# Searching crystals that contain tin for a target mean nearest-neighbour distance

Candidates from a set of 11 crystals that contain tin are calculated one at a time with LDA in VASP, until one shows a mean nearest-neighbour distance of 2.156 Å within 0.030 Å. The following table gives the mean atomic mass of each candidate, available before the search.

```
candidate   structure  mean atomic mass (u)
In2AgSn          Cmmm                   114
SnSeS            P3m1                    77
SrNb2SnO6      P4/mmm                    49
Si3SnO8            C2                    28
Cu2PdSn         P-6m2                    88
SnS          P4_2/mmc                    75
Si5Sn3            R3m                    62
Ge7Sn              R3                    78
SnPbTeS        P4/mmm                   121
ZrNi2Sn      P6_3/mmc                    82
Cd2SnTeSe2     I4/mmm                   105
```

The choice follows a trend from earlier results for crystals that contain tin: those with a higher mean atomic mass mostly show a larger mean nearest-neighbour distance. The search begins with ZrNi2Sn, which yields 2.575 Å. This is too high, so we turn to a crystal with a lower mean atomic mass: SrNb2SnO6, with 49 u, gives 2.160 Å. The result identifies this crystal as the one sought.